Searching crystals of three elements for a target minimum direct gap

The search covers 11 crystals of three elements and looks for a minimum direct gap of 2.893 eV ± 0.100 eV. Each candidate gets its own PBEsol+U calculation in Quantum ESPRESSO 7.5.

From earlier calculations, the candidates have the following mean nearest-neighbour distances:

| candidate | structure | mean nearest-neighbour distance (Å) |
|---|---|---|
| PbTiO3 | cubic perovskite | 2.13 |
| ZnHgS2 | P3m1 | 2.38 |
| SnSiO4 | F-43m | 1.66 |
| Cd4Se3S | P-43m | 2.58 |
| ZrTiO4 | I-4m2 | 1.98 |
| InCuO2 | R-3m | 1.93 |
| Zn3CdSe4 | P-4m2 | 2.47 |
| Mg4ZnSe5 | I4/m | 2.68 |
| MgTiO3 | R3m | 1.88 |
| Zr3SiO8 | P-43m | 1.90 |
| Zr3HfO8 | P-43m | 2.08 |

Among crystals of three elements, earlier results show that a larger mean nearest-neighbour distance mostly goes with a smaller minimum direct gap. This guides the choice.

The first candidate is Mg4ZnSe5, with a minimum direct gap of 1.353 eV.

The result stays under the target. The next candidate, ZnHgS2, has a smaller mean nearest-neighbour distance (2.38 Å) and gives 0.382 eV.

The result for ZnHgS2 breaks the expected trend and moves away from the target, so more than the mean nearest-neighbour distance counts. Since the value is too low, we choose SnSiO4, whose mean nearest-neighbour distance is smaller at 1.66 Å. Its result is 2.936 eV.

This is the crystal sought. The search takes three runs in all.